For TiSi2 (Fddd), the task is to tune the pressure until the lattice parameter b is 8.251 Å, within 0.007 Å. Each setting is calculated with SevenNet-l3i5 in SevenNet 0.13.0. The setup allows runs at 0, 1.5, 3 and 4.5 GPa only, and nothing in between.

At 0 GPa, the starting point, the result is 8.266 Å. Our current value was too high. Physics helps here: pressure usually shortens the lattice parameters. That fixes the side of the next setting, 3 GPa, and the run there gave 8.197 Å. Between 0 GPa and 3 GPa the value passes the target, so we tried 1.5 GPa next. The result is 8.231 Å. The target of 8.251 Å lies between the results for 0 GPa and 1.5 GPa, which are neighbouring settings, but neither result falls within the tolerance. The closest is 0 GPa, at 8.266 Å. A straight line between the two results reaches the target at about 0.6 GPa.